Aim: among 11 crystals that contain tungsten, find one with a density of states near the Fermi level of 0.54 states/eV per atom, within 0.02 states/eV per atom. Candidates are calculated one by one with RPBE in SIESTA 5.4.2. The structures had been relaxed beforehand with PBE. Known in advance for every candidate is its mean atomic mass, given here.

```
candidate  structure  mean atomic mass (u)
TaWMo           Fmm2                   154
Ca2WN2          C2/m                    58
NbWO4          I-4m2                    57
La2WMoN6        Pmm2                    64
ZnPdW6        P4/mmm                   159
WO2           rutile                    72
NiPtW2          Pmmm                   155
NiIrW2          Pmmm                   155
W4BO           I-4m2                   127
TaWC2           R-3m                    97
Ru6WMo         P-6m2                   111
```

Among crystals that contain tungsten, a higher mean atomic mass has mostly gone with a higher density of states near the Fermi level in earlier results. The search uses this as a guide, within crystals that contain tungsten.

1. The search starts with WO2, whose density of states near the Fermi level comes out at 0.26 states/eV per atom.
2. Since the value is too low, Ru6WMo is chosen for its higher mean atomic mass of 111 u. Its result is 1.05 states/eV per atom.
3. A straight line through the last two results puts the target at a mean atomic mass of about 86 u. Of those left, TaWC2 comes nearest (97 u) and gives 0.38 states/eV per atom.

The search stops here without a result. The target was 0.54 states/eV per atom. Going by the rule and the values gathered, the mean atomic mass should lie between 97 u and 111 u, yet no candidate still to be tried falls within those bounds. TaWC2 came closest, at 0.38 states/eV per atom.